This search varies the strain along [0001] under uniaxial stress for ZrSi3O8 (P3). The target is a volume per atom of 18.51 Å³, give or take 0.01 Å³. The calculations use r2SCAN in VASP. The settings available for runs are -0.8, 0, +0.8 and +1.6 %, and no others.

We start at 0 %. The result is 18.39 Å³. So far the result is too low. Since stretching a crystal usually gives it more volume, the next run uses +0.8 %. The result is 18.47 Å³. The direction was right, the step too short. So we continue to +1.6 %. The result is 18.54 Å³. Between +0.8 % and +1.6 % the result passes the target of 18.51 Å³. Still, neither setting comes within the tolerance. We report +1.6 %, with 18.54 Å³, as the closest. The target would be reached at about +1.26 % on a straight line between them.